## Minimum direct gap of films with (010) faces and selection of a candidate

A crystal with a minimum direct gap of 0.67 eV, within a tolerance of 0.06 eV, is sought among 10 films with (010) faces. Calculations are performed one crystal at a time, with r2SCAN+rVV10 in the unnamed plane-wave code.

The mean nearest-neighbour distance of each candidate is known from earlier calculations and is listed below.

```
candidate	crystal structure	film	mean nearest-neighbour distance (Å)
ZrTi3O8(010)	Cmmm	10.0 Å	1.9089
Nb2O5(010)	Pmmn	19.3 Å	1.8579
Na2GaCoO4(010)	C2/m	5.9 Å	1.9680
HfSnO4(010)	Cmmm	10.4 Å	2.0153
Sc2GeTe3Se(010)	Imm2	14.5 Å	2.7118
MgZnO2(010)	Pmc2_1	16.8 Å	1.9370
SrW2O6(010)	C2/m	4.4 Å	1.8827
PbO2(010)	Pbcn	8.9 Å	2.1085
NbVO5(010)	Cm	5.5 Å	1.7345
AlGa3PN3(010)	Cm	8.3 Å	1.9402
```

Among films with (010) faces, a larger mean nearest-neighbour distance has mostly been found together with a smaller minimum direct gap in earlier results, and the search is guided accordingly.

A first calculation for NbVO5(010) gave a minimum direct gap of 2.27 eV.

To bring the value down, the search moved to a larger mean nearest-neighbour distance: HfSnO4(010), with 2.0153 Å, gave 2.10 eV.

Since the value was above the target, Sc2GeTe3Se(010) was tried next, with a larger mean nearest-neighbour distance of 2.7118 Å. The result was 0.56 eV.

Being below the target, the result points to a smaller mean nearest-neighbour distance. For PbO2(010) (mean nearest-neighbour distance 2.1085 Å), the calculation gave 0.68 eV.

The value falls within the tolerance, so the search was stopped at this crystal.